## Which of the films with (11-20) faces has the wanted surface energy

We search 10 films with (11-20) faces for a surface energy of 1.375 J/m², within 0.070 J/m², calculating one candidate at a time with PET-MAD-S 1.6 in UPET.

The candidates and their mean nearest-neighbour distances, as found in earlier calculations, are these:

```json
[
  {"candidate": "Si3Ge3Sn2C2(11-20)", "crystal structure": "R3m", "film": "3.7 Å", "mean nearest-neighbour distance (Å)": 2.11},
  {"candidate": "VSiC2(11-20)", "crystal structure": "P3m1", "film": "4.7 Å", "mean nearest-neighbour distance (Å)": 1.84},
  {"candidate": "Al3In2As2P3(11-20)", "crystal structure": "R3m", "film": "8.1 Å", "mean nearest-neighbour distance (Å)": 2.40},
  {"candidate": "Na3Ag2Cl5(11-20)", "crystal structure": "R-3m", "film": "6.1 Å", "mean nearest-neighbour distance (Å)": 2.64},
  {"candidate": "ZnSiN2(11-20)", "crystal structure": "R3m", "film": "7.7 Å", "mean nearest-neighbour distance (Å)": 1.75},
  {"candidate": "AlAs(11-20)", "crystal structure": "wurtzite", "film": "8.1 Å", "mean nearest-neighbour distance (Å)": 2.42},
  {"candidate": "IrRu(11-20)", "crystal structure": "WC type", "film": "6.8 Å", "mean nearest-neighbour distance (Å)": 2.58},
  {"candidate": "RhF3(11-20)", "crystal structure": "R-3c", "film": "12.2 Å", "mean nearest-neighbour distance (Å)": 1.95},
  {"candidate": "Ga2InAs3(11-20)", "crystal structure": "P3m1", "film": "6.2 Å", "mean nearest-neighbour distance (Å)": 2.47},
  {"candidate": "AlGa2In2Sb5(11-20)", "crystal structure": "R3m", "film": "9.0 Å", "mean nearest-neighbour distance (Å)": 2.70}
]
```

For films with (11-20) faces, previous calculations show a trend: as the mean nearest-neighbour distance rises, the surface energy mostly falls. A larger mean nearest-neighbour distance therefore suggests a lower surface energy. The calculation for Ga2InAs3(11-20), the first candidate, gives 0.645 J/m². The result is below the target. We turn to Si3Ge3Sn2C2(11-20), whose mean nearest-neighbour distance is smaller at 2.11 Å, and obtain 0.553 J/m². The calculation for Si3Ge3Sn2C2(11-20) moved away from the target. The mean nearest-neighbour distance is therefore not the only guide, but the search goes on. To raise the result, we choose VSiC2(11-20), whose mean nearest-neighbour distance of 1.84 Å is smaller. The calculation gives 2.359 J/m². The last two results, joined by a straight line, reach the target at a mean nearest-neighbour distance of about 1.99 Å. Next comes RhF3(11-20), the closest left at 1.95 Å, which gives 1.373 J/m². Its value matches the target of 1.375 J/m² within the tolerance, so this is the crystal the search looked for.